This search aimed to find, among 11 crystals of space group Cm, one whose effective hole mass came within 0.080 mₑ of 3.778 mₑ. Each candidate was calculated in turn with PBEsol using VASP 6.6.1. Relaxation of the crystal structures had been carried out beforehand with PBE.

Before the search, the band gap of every candidate was available from earlier work, and these values were tabulated as follows.

| candidate | band gap (eV) |
|---|---|
| HfSi3Ge2N8 | 1.4 |
| Al5InAs5P | 1.4 |
| K4Na2Al2As3P | 1.1 |
| NaZr2HO5 | 2.8 |
| Al5GaInAs6P | 1.1 |
| Li4SiGeS6 | 2.2 |
| AlGa4InN6 | 1.5 |
| AlGaIn2N4 | 0.7 |
| Zn2GaIn3O8 | 0.7 |
| Na4SiGeO6 | 3.2 |
| YAlGa4N6 | 1.9 |

Previous results for crystals of space group Cm indicated that the band gap and the effective hole mass mostly rose together, with a larger band gap usually meaning a larger effective hole mass. This informed the selection. The search began with AlGaIn2N4, which gave 0.249 mₑ. The result was too low. A candidate with a larger band gap was therefore chosen, Na4SiGeO6 at 3.2 eV, and it gave 3.810 mₑ. With 3.810 mₑ, Na4SiGeO6 met the target, and the search ended after two runs.